**Comparing crystals that contain gallium against a target elastic constant C11**

This brief searches 10 crystals that contain gallium for one whose elastic constant C11 is 168.6 GPa, to within 10.0 GPa. Each candidate is calculated in turn with PBEsol, using VASP.

The table lists the volume per atom of each candidate, taken from earlier calculations.

```
candidate	structure	volume per atom (Å³)
AlGa4P5	I-4m2	20.160
GaInB2N4	I-4	8.919
Sc3GaN4	P-43m	13.518
Sc3Ga2InN6	P3m1	13.440
GaCu3N	Pm-3m	12.053
AlGa2As2P	I-4m2	21.866
Ga2PbH2	P-3m1	15.013
GaInAs2	R-3m	20.614
AlGa3SbP3	P3m1	22.189
Ga2TeSe2	I4_1md	28.172
```

Earlier results indicate that, for crystals that contain gallium, the elastic constant C11 is mostly lower where the volume per atom is larger. The choice of candidates follows this pattern.

We start with AlGa2As2P, which gives 143.1 GPa. Since the value is too low, we turn to AlGa4P5, with a smaller volume per atom of 20.160 Å³. The result is 163.0 GPa. That matches the target of 168.6 GPa, so this is the crystal that was sought.